**A prescribed lattice parameter c for Al2GaInSb4 (Cm) and the share of Sb replaced by Te required to reach it**

The aim is to find the share of Sb replaced by Te that brings the lattice parameter c of Al2GaInSb4 (Cm) to 7.7652 Å, within 0.0050 Å. This is done by a sequence of calculations with PET-OMat-S in UPET 0.3.1. The settings open to calculation are restricted to 0, 6.25, 12.5 and 25 %.

The search is begun at 0 %, where 7.7503 Å is obtained. The first run was made at the outermost setting available, and the value it gave lies below the target. Only settings on one side therefore remain, and the next run is made at 12.5 %, which gives 7.7841 Å. A straight line drawn through the last two points meets the target at about 5.5 %. The next run is carried out at the nearest available setting, 6.25 %, with the result 7.7623 Å. With this result the target of 7.7652 Å is reached within the tolerance, and the search is ended.

The complete set of runs discussed above is given in the table that follows, arranged in the order of execution.

| share replaced (%) | c (Å) |
|---|---|
| 0 | 7.7503 |
| 12.5 | 7.7841 |
| 6.25 | 7.7623 |